The volume per atom of MgZn3O4 (Cm) depends on the biaxial strain in the (100) plane. We look for the biaxial strain in the (100) plane at which it equals 11.48 Å³, within 0.03 Å³. All runs use PET-OMAD-S in UPET 0.3.1. The allowed settings are -4.5, -3, -1.5 and 0 %, and no others.

Start with a run at 0 %. This gives 11.84 Å³. We have a value that is too high. It is known that stretching a crystal usually gives it more volume. That points the search toward -1.5 %. With -1.5 % we obtain 11.66 Å³. The linear estimate is -3.0 %. Of the available settings, -3 % is nearest. It yields 11.47 Å³. This is within the tolerance. The search ends here.